### Which of the crystals of space group Imm2 that contain sulfur has the wanted mean nearest-neighbour distance

The task: among 10 crystals of space group Imm2 that contain sulfur, find one with a mean nearest-neighbour distance of 2.61 Å, within 0.02 Å. Each candidate is calculated in turn with LDA in GPAW.

The mean atomic mass of each candidate is already known:

| candidate | mean atomic mass (u) |
|---|---|
| ZnCd2Te2S | 96 |
| Zn3SeS2 | 57 |
| Pb4Se3S | 137 |
| Li2Bi2Se3S | 88 |
| Sc2GeTe3S | 82 |
| Cd3HgTe3S | 119 |
| Ga2S3 | 47 |
| ZnCdHgS3 | 79 |
| MgHg2Te2S | 119 |
| Zn2BeS3 | 39 |

A rule from earlier results applies to crystals of space group Imm2 that contain sulfur. Those with a higher mean atomic mass mostly have a larger mean nearest-neighbour distance. So the mean atomic mass guides the choice.

For ZnCd2Te2S, the first candidate, the calculation gives 2.56 Å. Too low. We move to a higher mean atomic mass and pick Cd3HgTe3S (119 u). The result is 2.62 Å. It meets the tolerance. This crystal is the answer, found after two runs.